A value of the biaxial strain in the (001) plane is sought for which AlTlNi6N2 (P4/mmm) has a density of 9.33 g/cm³, within 0.01 g/cm³. The density is calculated with PBEsol using the unnamed code. Calculations are available only at the settings 0, +0.75, +1.5 and +2.25 %.

Starting at +1.5 %, the calculation yields 9.19 g/cm³. A value that is too low has been obtained up to this point. Given that stretching a crystal usually lowers its density, the next run is made at +0.75 %. The result is 9.26 g/cm³.

On a straight line through the last two results the target lies near 0.00 %. This is approximated by 0 %, which gives 9.33 g/cm³. With this result inside the tolerance, the search is complete after three runs.

All runs are summarised in the following table, in chronological order.

\begin{tabular}{lr}
\hline
strain (\%) & density (g/cm³) \\
\hline
1.5 & 9.19 \\
0.75 & 9.26 \\
0 & 9.33 \\
\hline
\end{tabular}